Using Quantum ESPRESSO with r2SCAN, we search for the biaxial strain in the (100) plane that brings the minimum direct gap of Ba2ZnN2 (I4/mmm) to 0.495 eV within 0.010 eV. Before the calculations, each crystal structure was relaxed with PBEsol. Calculations are available only at -3, -2, -1 and 0 %.

The search begins at 0 %, with a result of 0.663 eV.
The opening run at the edge of the range produced a value that is too high. With one side excluded, the search continues at -1 %, which yields 0.598 eV.
Linear estimation from the two latest runs gives about -2.6 %. The nearest available setting is -3 %, which returns 0.465 eV.
As the target falls between the values at -3 % and -1 %, we try -2 %, which gives 0.532 eV.
The search ends without a matching setting. Adjacent settings -3 % and -2 % bracket the target of 0.495 eV, yet both miss the tolerance. The nearer result belongs to -3 % (0.465 eV), and interpolation gives an estimate of about -2.6 %.

For reference, each run is listed below in order of execution.

```
strain (%),minimum direct gap (eV)
0,0.663
-1,0.598
-3,0.465
-2,0.532
```